## Search among crystals of two elements for a specified effective electron mass

This search concerns 12 crystals of two elements, of which one with an effective electron mass within 0.040 mₑ of 0.507 mₑ is to be found. Each candidate is evaluated separately in the unnamed plane-wave code with r2SCAN+D3(BJ).

Values of band gap from earlier calculations are given for all candidates in the following table.

| candidate | structure | band gap (eV) |
|---|---|---|
| CdS | zinc blende | 1.58 |
| BiCl | C2/m | 0.74 |
| HfS2 | CdI2 type | 1.35 |
| InSe | P6_3/mmc | 0.87 |
| WS2 | P6_3/mmc | 1.12 |
| ZnI2 | P4_2/nmc | 2.91 |
| InS | R-3m | 1.18 |
| BeCl2 | Ibam | 7.06 |
| H4C5 | P2_1/c | 3.21 |
| ZnP2 | Pna2_1 | 1.64 |
| AsSe2 | C2 | 1.31 |
| Bi2Te3 | R3m | 0.59 |

Earlier results for crystals of two elements show that those with a larger band gap mostly have a larger effective electron mass. This is used to guide the choice of candidates.

Starting with HfS2, a value of 0.614 mₑ was obtained. As the last result is too high, WS2, with a smaller band gap (1.12 eV), was calculated next and gave 0.534 mₑ. The value falls within the tolerance, so the search was stopped at this crystal.